### Screening crystals of space group R3m for a target elastic constant C11

This section searches 11 crystals of space group R3m for one with an elastic constant C11 of 294.83 GPa, within 10.00 GPa, calculating one candidate at a time with PET-OMat-S in UPET 0.3.1. For each candidate, earlier calculations provide the volume per atom:

| candidate | volume per atom (Å³) |
|---|---|
| AlCu2Pt | 13.36 |
| TiNb3C2N2 | 10.97 |
| Li3Nb2Ir3B | 13.25 |
| Ga5Sb4P | 28.14 |
| FeCo3Ni | 11.00 |
| GaAuTe2 | 31.90 |
| Al2Ga3Sb2As3 | 26.26 |
| HfCrSiC | 13.26 |
| CdNiSe2 | 23.76 |
| NiAgPI | 21.07 |
| AlIn4Sb5 | 35.22 |

Earlier results for crystals of space group R3m show that those with a larger volume per atom mostly have a lower elastic constant C11. This guides the choice of candidates. Starting with CdNiSe2, the calculation gives 73.06 GPa. With the value below the target, TiNb3C2N2 is tried next for its smaller volume per atom of 10.97 Å³. The result is 471.46 GPa. The next candidate, AlCu2Pt, has a larger volume per atom (13.36 Å³), as the last result was too high. It gives 248.04 GPa. Linear estimate from the last two results: a volume per atom of about 12.86 Å³. Nearest among those left is Li3Nb2Ir3B with 13.25 Å³. Its result is 299.29 GPa. This is the crystal that was looked for, and the search ends here.